Matching a prescribed volume per atom within crystals of the CsCl type

Which of 12 crystals of the CsCl type has a volume per atom of 42.4 Å³, to within 1.0 Å³? The volume per atom is obtained candidate by candidate from HSE06 calculations in VASP. The mean atomic mass of each candidate is already known and is listed below.

```
candidate  mean atomic mass (u)
SnSe                      98.84
CuI                       95.22
ZnO                       40.69
BaTe                     132.47
CsAu                     164.94
SiO                       22.04
HfN                       96.25
PbSe                     143.09
CsI                      129.91
AgCl                      71.66
MgB                       17.56
HfGe                     125.56
```

Earlier results for crystals of the CsCl type show that those with a higher mean atomic mass mostly have a larger volume per atom. This trend guides the choice of candidates.

Calculated first, BaTe has a volume per atom of 38.2 Å³.

As the result falls short of the target, the next candidate has a higher mean atomic mass. This is PbSe, at 143.09 u, which gives 26.6 Å³.

Against the expected trend, PbSe gives a result further from the target. The mean atomic mass is evidently not the only factor, and the search goes on. As the result falls short of the target, the next candidate has a higher mean atomic mass. This is CsAu, at 164.94 u, which gives 42.4 Å³.

This crystal thus meets the target of 42.4 Å³ within the tolerance and ends the search after three runs.